Among 10 crystals of space group R3m, one is sought whose mean nearest-neighbour distance equals 2.162 Å, to within 0.030 Å. Candidates are calculated one after another with MACE-MPA-0, using MACE.

For all candidates, the mean atomic mass is available beforehand and appears in the table that follows.

| candidate | mean atomic mass (u) |
|---|---|
| CuTeCN | 54 |
| CaAsCN | 35 |
| YScGa2N4 | 41 |
| TiWC | 81 |
| Ti3ZnCdO8 | 35 |
| Al8Sb4AsP3 | 54 |
| InBN2 | 38 |
| Ge9Pb | 86 |
| BeGeAsP | 47 |
| SiGe6Sn3 | 82 |

Among crystals of space group R3m, previous calculations indicate that a higher mean atomic mass generally accompanies a larger mean nearest-neighbour distance. The search is directed accordingly.

1. For SiGe6Sn3, the first candidate, the mean nearest-neighbour distance is found to be 2.530 Å.
2. The value lies above the target. The next candidate is therefore CuTeCN, with a lower mean atomic mass of 54 u, and its calculation yields 1.581 Å.
3. The value lies below the target. The next candidate is therefore TiWC, with a higher mean atomic mass of 81 u, and its calculation yields 2.100 Å.

The search ended without a match. The results obtained and the rule that guided the search indicate that the sought crystal would have a mean atomic mass between 81 u and 82 u, yet none of the remaining candidates falls within that range. The closest result was that of TiWC, at 2.100 Å.